The question is at which pressure the lattice parameter b of Ga3InO6 (Cm) comes to 3.1376 Å, within 0.0020 Å. The runs use SevenNet-l3i5 in SevenNet. Only the settings 0, 2.5, 5 and 7.5 GPa can be computed.

At 0 GPa, the first run gives 3.1754 Å. The value is too high. We know that pressure usually shortens the lattice parameters. So we move to 5 GPa. The result is 3.1499 Å.

Drawing a straight line through the last two results points to about 7.4 GPa. The next run is at 7.5 GPa, the nearest possible. It gives 3.1384 Å. This is close enough. The search stops.

Below is the full list of runs, in the order they were carried out.

```
pressure (GPa)   b (Å)
0               3.1754
5               3.1499
7.5             3.1384
```